Using PET-OMat-S in UPET 0.3.1, we work through 8 crystals of four elements, one at a time, in search of a Young's modulus of 185 GPa within 6 GPa. For each candidate, the formation energy is already known from earlier calculations:

| candidate | formation energy (eV/atom) |
|---|---|
| Zr2HfTi5N4 (Amm2) | -1.308 |
| ScAl2InN4 (R3m) | -0.934 |
| TaNbW2Si5 (Cm) | -0.264 |
| Al8GaInAs10 (Cm) | -0.435 |
| TaNb2CN2 (C2) | -0.906 |
| TiVCo2Si2 (Pmc2_1) | -0.706 |
| LaCoCuSi2 (I-4m2) | -0.592 |
| Y2Sc3AlN6 (Pmmm) | -1.621 |

Earlier results for crystals of four elements show that those with a higher formation energy mostly have a lower Young's modulus. This guides the choice of candidates.

We calculate ScAl2InN4 first and obtain 315 GPa.

The result is too high. A higher formation energy points to Al8GaInAs10, with -0.435 eV/atom, and the calculation gives 95 GPa.

A straight line through the last two results crosses the target at a formation energy near -0.639 eV/atom. We therefore calculate LaCoCuSi2, whose formation energy of -0.592 eV/atom is closest, and get 159 GPa.

The last two results, joined by a straight line, point to a formation energy of about -0.656 eV/atom. Among the candidates left, TiVCo2Si2 with -0.706 eV/atom is nearest, and its result is 248 GPa.

None of the untried candidates has a formation energy between -0.706 eV/atom and -0.592 eV/atom, the range in which the results so far and the search rule place the wanted crystal. The search therefore ends after four runs without finding it. The closest value belongs to LaCoCuSi2, at 159 GPa.